We want the density of TiB2 (P6/mmm) to come to 4.64 g/cm³, give or take 0.01 g/cm³, and we look for the pressure that does this. Each run is a PBE calculation in CP2K 2026.2. The available settings are 0, 4, 8, 12 and 16 GPa, and no others can be used for a run.

Our first calculation is at 0 GPa. It gives 4.50 g/cm³. The value so far is too low. Since pressure raises the density, the next run uses 4 GPa, which gives 4.57 g/cm³. A linear estimate from the last two runs puts the target near 8.0 GPa. We run at 8 GPa, the closest available setting, and get 4.64 g/cm³. This is close enough to 4.64 g/cm³, so the search is complete after three runs.